Here the biaxial strain in the (001) plane is varied until the volume per atom of Nb2PdPtSi2 (Pmn2_1) lies within 0.1 Å³ of 15.9 Å³. Every run uses PET-OMat-S and the program UPET 0.3.1. Only the settings 0, +1, +2 and +3 % can be computed. Intermediate values are not available.

A first calculation at 0 % yields 15.3 Å³. As the current value is too low and stretching a crystal usually gives it more volume, the search moves to +1 %. This gives 15.5 Å³. A linear estimate from the last two runs puts the target at roughly +3.0 %. The nearest setting we can use is +3 %, and there the result is 15.9 Å³. This meets the target of 15.9 Å³ within the tolerance, and the search ends after three runs.